The search looks for the pressure that brings the band gap of K5ICl4 (R-3m) to 3.64 eV within 0.02 eV, using PBEsol calculations in Quantum ESPRESSO. Runs are possible only at 0, 1, 2 and 4 GPa.

Run 1 at 0 GPa: 3.53 eV. The value from the first run, made at an end of the range, is too low. The settings left all lie on one side. The next run uses 1 GPa and yields 3.63 eV. This is within the tolerance, so the search ends.